The question here is which pressure sets the minimum direct gap of LuYSi2O7 (C2) to 4.781 eV, within 0.004 eV, and we answer it with PBEsol calculations in GPAW 26.7.0. Only the settings 0, 1.5, 3, 4.5 and 6 GPa are open to calculation.

The first run, at 0 GPa, gives 4.732 eV. A first result below the target at the outermost setting leaves only one direction open. The search therefore turns to 1.5 GPa and finds 4.760 eV. From a linear estimate through the last two runs, the target lies at about 2.6 GPa. The closest setting we can use is 3 GPa, which gives 4.782 eV. The result meets the target within the tolerance, and the search stops after three runs.